### Adjustment of share of Se replaced by Te to reach a chosen band gap for In4Se3S (single layer)

The aim is to find the share of Se replaced by Te that brings the band gap of In4Se3S (single layer) to 1.42 eV within 0.02 eV, using LDA calculations performed in FLEUR. Before these calculations, all structures were relaxed with r2SCAN. The available runs are restricted to the settings 0, 33.3, 66.7 and 100 %.

The search starts at 100 %, where the result is 1.09 eV.

Because the initial run was made at the extreme setting and its value was too low, the search could continue in one direction only. At 33.3 % the value is 1.31 eV.

Since the last step did not go far enough, the setting is advanced to 0 %, which yields 1.41 eV.

The value is within the tolerance of the target, so the search stops here, after three runs in total.